**Search among films with (110) faces that contain iridium for a target surface energy**

The aim of this search is a surface energy of 2.092 J/m² within 0.060 J/m² among 11 films with (110) faces that contain iridium. The surface energy of each candidate was calculated individually with MACE-MPA-0 in MACE. The table below gives the mean nearest-neighbour distance of every candidate, taken from earlier calculations.

| candidate | crystal structure | film | mean nearest-neighbour distance (Å) |
|---|---|---|---|
| TiIrSi2(110) | Pmc2_1 | 8.9 Å | 2.42 |
| Al3NiCuIr(110) | P4mm | 4.2 Å | 2.49 |
| CuIr(110) | P4/mmm | 15.0 Å | 2.61 |
| Al2CoIr(110) | Heusler | 12.4 Å | 2.51 |
| NiIrSiGe(110) | Pmm2 | 9.1 Å | 2.41 |
| Co3IrRu(110) | I4mm | 3.7 Å | 2.41 |
| Ni2CuIr(110) | Pmmm | 8.5 Å | 2.54 |
| PdIr(110) | P4/mmm | 7.8 Å | 2.63 |
| VIr(110) | P4/mmm | 11.5 Å | 2.65 |
| IrO2(110) | rutile | 6.3 Å | 1.98 |
| Ni2AuIr(110) | Pmmm | 4.3 Å | 2.54 |

For films with (110) faces that contain iridium, earlier calculations show that the surface energy mostly rises with the mean nearest-neighbour distance: a larger mean nearest-neighbour distance usually comes with a higher surface energy. This guided my choice. The surface energy of NiIrSiGe(110), the first candidate, is 0.797 J/m². Because this is too low, I picked VIr(110) next, with a larger mean nearest-neighbour distance (2.65 Å). The calculation yields 2.882 J/m². To bring the result down, I turned to TiIrSi2(110), which has a smaller mean nearest-neighbour distance of 2.42 Å. Its result is 1.072 J/m². To raise the result, I turned to PdIr(110), which has a larger mean nearest-neighbour distance of 2.63 Å. Its result is 2.094 J/m². The search therefore ends here, with this crystal as the one sought.